Using PBEsol in VASP 6.6.1, we seek the strain along [010] under uniaxial stress for which the uniaxial stress of TaNb2VO10 (Pm) comes to 4.282 GPa, allowing a tolerance of 0.400 GPa. Because the runs could be performed only at -2, -1, +1 and +2 %, the search for the wanted value is restricted to these settings.

The search opens with a run at +1 %, which gives 2.197 GPa.
The value so far was too low. Because more stretching needs more tensile stress, the next run used +2 %, which gave 4.343 GPa.
The value is therefore acceptable, and the search concludes after two runs in total.